Using CP2K and LDA, a series of runs was performed on LaZrBr2 (R3m) to locate the biaxial strain in the (0001) plane at which its volume per atom equals 27.691 Å³ within 0.040 Å³. Runs can be carried out at -1, -0.5, 0, +0.5 and +1 % and at no other settings.

The search begins at +0.5 %, where the result is 28.049 Å³. The result up to this point is too high. Given that stretching a crystal usually gives it more volume, the setting −0.5 % is taken next, and it gives 27.670 Å³. The tolerance is satisfied with this run, which concludes the search after two runs.